### Determination of the biaxial strain in the (0001) plane at which CrAgS2 (R3m) reaches a specified strain normal to the plane

This entry records the search for the biaxial strain in the (0001) plane at which the strain normal to the plane of CrAgS2 (R3m) reaches 0.69 %, within 0.10 %. Each run is a PET-OMat-S calculation performed in UPET. Calculations are available only at the following settings: -2, -1, +1 and +2 %.

The search begins at -2 %, where the result is 1.53 %. So far the result is too high. It is known that a crystal that is stretched in a plane usually gets thinner across it. The search therefore moves to +1 %, which yields -0.73 %. A linear estimate based on the last two results places the target near -0.9 %. The closest setting that can be used is -1 %, and it yields 0.75 %. This lies within the tolerance around the target of 0.69 %, and the search ends after three runs.

A complete list of the runs, arranged in the order in which they were made, is given in the table below.

```
strain (%)  normal strain (%)
-2                       1.53
1                       -0.73
-1                       0.75
```